## Finding the strain along [0001] under uniaxial stress that gives Ga3InO6 (R3) the wanted minimum direct gap

At which strain along [0001] under uniaxial stress does the minimum direct gap of Ga3InO6 (R3) reach 2.28 eV, within 0.01 eV? We answer this with PBEsol calculations in VASP. The workflow accepts only -2.25, -1.5, -0.75 and 0 % as settings, so the answer has to come from this list.

Our first run uses 0 % and returns 2.25 eV.

Our first run sits at an extreme setting, and its value comes out too low. Only settings on one side remain, so we try -0.75 % next, which gives 2.28 eV. The result falls within the tolerance, and we stop after two runs.